I wanted to find out which of 9 crystals of three elements had a maximum zone-centre phonon frequency without LO shift of 743 cm⁻¹, within 10 cm⁻¹. The candidates were calculated one at a time with MACE-MPA-0 in MACE 0.3.16. Before the search began, the mean atomic mass of each candidate was known. It is given below.

| candidate | mean atomic mass (u) |
|---|---|
| VMoAs2 (P-3m1) | 74.18 |
| TiNbMo2 (Heusler) | 83.17 |
| Nb3PtSi4 (Pm) | 73.27 |
| Pd4Si3Ge (R3) | 72.82 |
| ZrSnC2 (P-4m2) | 58.49 |
| LiAu2Pt (P2/m) | 148.99 |
| ZrHfSi2 (Pm) | 81.47 |
| Al6C3O2 (R-3m) | 20.90 |
| NdAuPb (P6_3mc) | 182.80 |

The choice was guided by earlier results for crystals of three elements, in which a higher mean atomic mass was mostly found together with a lower maximum zone-centre phonon frequency without LO shift.

For the first candidate, ZrHfSi2, the maximum zone-centre phonon frequency without LO shift was 354 cm⁻¹.

Because the result was too low, the search turned to a lower mean atomic mass. Al6C3O2, with a mean atomic mass of 20.90 u, gave 739 cm⁻¹.

This crystal was therefore the one sought, found after two runs.